**Strain normal to the plane of ZrSi (NiAs type) as a function of biaxial strain in the (0001) plane**

The question addressed is at which biaxial strain in the (0001) plane the strain normal to the plane of ZrSi (NiAs type) comes to 0.642 %, within 0.100 %. It is answered with LDA calculations in CP2K 2026.2. Runs are possible only at the following settings: -1.6, -0.8, +0.8 and +1.6 %.

The search is started at +1.6 %, where -1.245 % is obtained.
Because a crystal that is stretched in a plane usually gets thinner across it, and the value so far is too low, the search was moved to +0.8 %. A value of -0.645 % was found.
A linear estimate from the last two runs places the target at about -0.92 %. The run is made at -0.8 %, the nearest available setting, and gives 0.686 %.
This lies within the tolerance of the target, and the search is stopped here.